A crystal among chlorine-doped crystals with the target substitution energy

Here is how I searched 16 chlorine-doped crystals for a substitution energy of 1.29 eV, to within 0.20 eV. Each candidate was calculated separately with PET-MAD-S 1.6 in UPET.

The table below lists the change in volume per atom of each candidate, which I took from earlier calculations.

| candidate | crystal structure | defect | change in volume (%) |
|---|---|---|---|
| Ti7WC4 | R3m | Cl-doped, cell of 24 atoms | 2.2 |
| In2IBr | Amm2 | Cl-doped, cell of 24 atoms | −0.5 |
| HfTaC2 | R-3m | Cl-doped, cell of 28 atoms | 3.6 |
| ZnCd2Hg3Te3S3 | Cm | Cl-doped, cell of 36 atoms | 2.0 |
| HgTe | zinc blende | Cl-doped, cell of 32 atoms | 0.0 |
| TaNbCN | R3m | Cl-doped, cell of 28 atoms | 3.2 |
| ZrHfC2 | R-3m | Cl-doped, cell of 28 atoms | 2.6 |
| ZrHf2CN2 | P3m1 | Cl-doped, cell of 24 atoms | 2.9 |
| Cu3AsSe4 | I-42m | Cl-doped, cell of 32 atoms | 0.2 |
| PbSe | rock salt | Cl-doped, cell of 32 atoms | 0.3 |
| W2C | P-31m | Cl-doped, cell of 27 atoms | 4.2 |
| Cu3Se2S | Cmcm | Cl-doped, cell of 36 atoms | 0.3 |
| Zn3CdTe2SeS | Cm | Cl-doped, cell of 32 atoms | 1.8 |
| ZnCdSeS | P3m1 | Cl-doped, cell of 36 atoms | 1.8 |
| Zr2SN2 | C2/m | Cl-doped, +2.4% biaxial strain in the (11-20) plane, cell of 35 atoms | 0.3 |
| CuPN2 | I-42d | Cl-doped, cell of 32 atoms | 5.9 |

Among chlorine-doped crystals, a larger change in volume per atom has mostly gone with a higher substitution energy in earlier results. I let that steer which candidate to try. I began with Cl-doped W2C and found a substitution energy of 5.45 eV. Too high. Next I took Cl-doped HgTe, whose change in volume per atom is smaller (0.0 %), and got −0.64 eV. Too low. Next I took Cl-doped ZnCd2Hg3Te3S3, whose change in volume per atom is larger (2.0 %), and got −0.60 eV. As the last result was too low, the search moved to a larger change in volume per atom and took Cl-doped HfTaC2 (3.6 %), giving 1.41 eV. So this is the crystal I was looking for, and I stopped after four runs.